Dependence of the volume per atom of Zn2TeSe (P3m1) on the strain along [0001] under uniaxial stress and search for a target value

Runs at different values of the strain along [0001] under uniaxial stress were performed with PBE in GPAW 26.7.0 in order to bring the volume per atom of Zn2TeSe (P3m1) to 26.668 Å³, within 0.020 Å³. Only the settings 0, +1, +2 and +3 % could be sampled in the runs.

Starting at 0 %, the calculation yields 26.370 Å³.

The last value was found to be too low. This points to the side of +2 %, because stretching a crystal usually gives it more volume, and a value of 26.666 Å³ was obtained with that setting. Since the deviation from 26.668 Å³ is within the tolerance, this setting was accepted and the search was terminated after two runs.